Control of the transverse strain of Zr2HfNb2N5 (R3m) by strain along [0001] under uniaxial stress

Calculations with r2SCAN in VASP were used to find the strain along [0001] under uniaxial stress at which Zr2HfNb2N5 (R3m) has a transverse strain of 0.333 %, within 0.030 %. Only the settings -1, -0.5, +0.5 and +1 % can be computed.

The initial run at −0.5 % resulted in 0.164 %. So far the result is too low. It is known that a crystal that is stretched in one direction usually shrinks across it. The search therefore moves to −1 %. There the value is 0.340 %. This lies within the tolerance of the target value. No further runs are needed.